What biaxial strain in the (010) plane gives IrRu3O8 (Cmmm) the volume per atom we are after

The aim here is to find the biaxial strain in the (010) plane at which IrRu3O8 (Cmmm) has a volume per atom of 11.22 Å³, give or take 0.03 Å³, using calculations with LAK in VASP. Only certain settings are open to the calculations here, namely -2, -1, 0, +1 and +2 %.

We begin at 0 %, which yields 10.89 Å³. Because stretching a crystal usually gives it more volume, a value that is too low points towards +1 %. Running that setting yields 11.05 Å³. The linear estimate from the two latest runs is about +2.1 %. Running at +2 %, the nearest possible setting, gives 11.22 Å³. The result is within the tolerance, so the search finishes after three runs.

For reference, all the runs are gathered in the table that follows, in the order they were made.

| strain (%) | volume per atom (Å³) |
|---|---|
| 0 | 10.89 |
| 1 | 11.05 |
| 2 | 11.22 |